## Tuning the band gap of AlIn3N4 (C2/m) by strain along [001] under uniaxial stress

I want to find the strain along [001] under uniaxial stress at which AlIn3N4 (C2/m) has a band gap of 0.59 eV, within 0.01 eV. For this, I run PBEsol calculations in VASP 6.6.1. The set of settings I can compute is fixed to -1, 0, +1 and +2 %, and no other setting can be checked.

My first calculation is at +1 %, with a result of 0.63 eV. The value is too high, but I do not yet know the direction. At -1 %, I obtain 0.71 eV. I estimate the target at about +2.0 % with a straight line through the previous two runs. Running at +2 %, the nearest setting, I obtain 0.57 eV. Between +1 % and +2 % there is no further setting to try, and the target of 0.59 eV falls between their results. Neither is within the tolerance. Closest: +2 %, giving 0.57 eV. Linear estimate for the target: about +1.7 %.